Calculations with MACE-MPA-0+D3(BJ), carried out in MACE 0.3.16, are used to find the biaxial strain in the (001) plane at which GaAlN2 (P-4m2) has a mean nearest-neighbour distance of 1.914 Å, to within 0.001 Å. At settings other than -2, -1, 0, +1 and +2 %, no runs could be done.

A first run is made at -1 %. It gives 1.902 Å. It is known that stretching a crystal usually moves its atoms apart. With the current value too low, the search therefore moves to +1 %, where the result is 1.913 Å. With this value the tolerance is met, and the search is complete.